### Finding the strain along [100] under uniaxial stress that gives Si5Ge3 (Cm) a chosen band gap

At which strain along [100] under uniaxial stress does the band gap of Si5Ge3 (Cm) reach 0.60 eV, within 0.01 eV? We answer this with r2SCAN calculations in GPAW. The crystal structures used here come from an earlier relaxation with PBEsol. We can run the calculation only at 0, +1, +2 and +3 %.

A first calculation at 0 % returns 0.74 eV. With the first run at the outermost setting and its value too high, all remaining settings lie on a single side. The calculation therefore continues with +2 %, which yields 0.60 eV. This meets the target 0.60 eV within the tolerance and ends the search after two runs.